The task is to find the thickness of a film with (10-10) faces that brings the work function of Zn5Au (P-62m) to 3.83 eV, within 0.01 eV. Calculations with r2SCAN+SOC in the unnamed code answer it. A relaxation with r2SCAN provides the crystal structures for these calculations. We restrict the search to 4.1, 8.2, 12.4 and 16.5 Å, since the setup allows runs at these settings only.

Our first run uses 4.1 Å and returns 4.12 eV. At the outermost setting the first run gives a value that is too high. The remaining candidates all lie on one side, and the next run, with 12.4 Å, gives 3.87 eV.

Still short of the target, we push further to 16.5 Å, which gives 3.83 eV. The value is close enough to 3.83 eV, so no further runs follow.